## Searching films that contain copper for a wanted electron affinity

Using VASP 6.6.1 with HSE06, candidates from 12 films that contain copper are calculated one by one until the electron affinity matches 4.26 eV within 0.05 eV. Structures were not relaxed with the method used here but earlier, with r2SCAN.

From earlier calculations, the band gap is already known for each candidate:

| candidate | crystal structure | film | band gap (eV) |
|---|---|---|---|
| Rb2CuBr2Cl2(001) | Cmce | 10.7 Å | 2.2 |
| GaCuSe2(110) | I-42d | 7.9 Å | 2.2 |
| CuCl(110) | zinc blende | 5.6 Å | 3.0 |
| CuInS2(110) | I-42d | 3.9 Å | 2.5 |
| CuSiAsS(11-20) | R3m | 9.4 Å | 1.0 |
| Cu2SiSe3(010) | Cc | 17.4 Å | 1.2 |
| InCd2CuS4(100) | I-42m | 11.3 Å | 1.9 |
| CuAgS(010) | Cmcm | 13.4 Å | 1.3 |
| CuSi2N3(110) | Cmc2_1 | 14.2 Å | 3.5 |
| CuPN2(110) | I-42d | 9.3 Å | 3.0 |
| AlInCu2O4(10-10) | P-3m1 | 13.3 Å | 1.7 |
| Cu2O(311) | Pn-3m | 6.4 Å | 1.8 |

In earlier results for films that contain copper, crystals with a larger band gap mostly show a smaller electron affinity. That is the rule used here to select candidates.

As a first candidate, AlInCu2O4(10-10) gives 3.98 eV. The result is too low, so the search moves to a smaller band gap. For CuAgS(010), with 1.3 eV, the value is 4.24 eV. Since the result lies within the tolerance, the search is over and this crystal is the one sought.